## A search of crystals that contain cadmium for a given band gap

The target is a band gap of 0.261 eV, within 0.040 eV. The candidates are 8 crystals that contain cadmium. They are calculated one after the other with BLYP in VASP 6.6.1. These calculations start from structures already relaxed with PBE.

Each candidate's mean atomic mass is already available. The table shows it:

```
candidate          mean atomic mass (u)
In2CdO4 (spinel)                  58.01
CdTe (wurtzite)                  120.00
Cd2BiPTe6 (P31m)                 123.04
ZnIn4CdO8 (F-43m)                 54.65
Cd5Hg3Se4S4 (R3m)                100.50
CdPbTe2 (R-3m)                   143.70
CaCd2As2 (P-3m1)                  82.95
Cd2BiAsTe6 (P31m)                127.43
```

Earlier results for crystals that contain cadmium show that a higher mean atomic mass mostly goes with a smaller band gap. This guides the choice among these candidates.

1. Cd5Hg3Se4S4 is calculated first and gives 0.000 eV.
2. The value falls short. A lower mean atomic mass should help, so CaCd2As2 (82.95 u) is next. It gives 0.236 eV.

Its result lies within the tolerance of the target value, 0.261 eV. This crystal is the one sought.